**Target maximum zone-centre phonon frequency without LO shift: a search through crystals of space group Cm that contain sulfur**

Calculations with PBE+D3(BJ) in VASP were run on 9 crystals of space group Cm that contain sulfur, one at a time, to find one whose maximum zone-centre phonon frequency without LO shift reached 275.8 cm⁻¹ within 5.0 cm⁻¹.

The table below records the mean nearest-neighbour distance of the candidates, taken from earlier calculations.

```json
[
  {"candidate": "In4Te2SeS", "mean nearest-neighbour distance (Å)": 2.670},
  {"candidate": "GaInSeS", "mean nearest-neighbour distance (Å)": 2.449},
  {"candidate": "As2Se2S", "mean nearest-neighbour distance (Å)": 2.460},
  {"candidate": "WMoTe2S2", "mean nearest-neighbour distance (Å)": 2.514},
  {"candidate": "WMoSe3S", "mean nearest-neighbour distance (Å)": 2.467},
  {"candidate": "Ga4Te2SeS", "mean nearest-neighbour distance (Å)": 2.472},
  {"candidate": "In6Se5S", "mean nearest-neighbour distance (Å)": 2.621},
  {"candidate": "CdSnS2", "mean nearest-neighbour distance (Å)": 2.566},
  {"candidate": "Al4Te2SeS", "mean nearest-neighbour distance (Å)": 2.460}
]
```

For crystals of space group Cm that contain sulfur, earlier results showed mean nearest-neighbour distance and maximum zone-centre phonon frequency without LO shift moving in opposite directions: where the mean nearest-neighbour distance was larger, the maximum zone-centre phonon frequency without LO shift was mostly lower. The candidates were chosen accordingly.

Started with In6Se5S, which gave 267.0 cm⁻¹.

Since the value was too low, the next candidate needed a smaller mean nearest-neighbour distance. CdSnS2, at 2.566 Å, was run and gave 275.7 cm⁻¹.

The value fell within the tolerance, so the search ended with this crystal.